### Search over pressure for a target effective electron mass in AlB7N8 (P-6m2)

For AlB7N8 (P-6m2), the pressure was sought at which the effective electron mass equalled 0.611 mₑ to within 0.010 mₑ. All runs used PBE+D3(BJ) in VASP 6.6.1. No runs could be made outside the settings 0, 1.5, 3 and 6 GPa.

Run one was done at 0 GPa and gave 0.704 mₑ. The search started from an end setting, where the value was found to be too high. This left settings on one side only. 1.5 GPa followed and yielded 0.605 mₑ. The result met the target of 0.611 mₑ within the tolerance, so no further runs were made. Interpolated between the runs, exactly 0.611 mₑ would have been reached at about 1.41 GPa.